Which of 9 crystals of space group P-3m1 has a mean nearest-neighbour distance of 2.5913 Å, within 0.0300 Å? Candidates are calculated one by one, using r2SCAN in VASP.

For guidance, the mean atomic mass of each candidate, already known, is tabulated below.

```
candidate	mean atomic mass (u)
AlInCu2Se4	73
Nb4V2C3	57
Zn3Se2S	64
Ti3Nb3C4	47
HgPt2Te3	162
AlInCu2O4	42
BaHfSb2O8	57
AlInCu2S4	50
BaHfN2O8	39
```

Earlier results for crystals of space group P-3m1 show that those with a higher mean atomic mass mostly have a larger mean nearest-neighbour distance. This guides the choice of candidates.

BaHfN2O8 was calculated first and gives 1.5440 Å.

This is below the target, so a crystal with a higher mean atomic mass was chosen next: HgPt2Te3, whose mean atomic mass is 162 u. It gives 2.6814 Å.

The value exceeds the target. We therefore moved to Zn3Se2S, whose mean atomic mass is lower at 64 u, and obtained 2.6031 Å.

This crystal meets the requirement, and no further candidates need checking.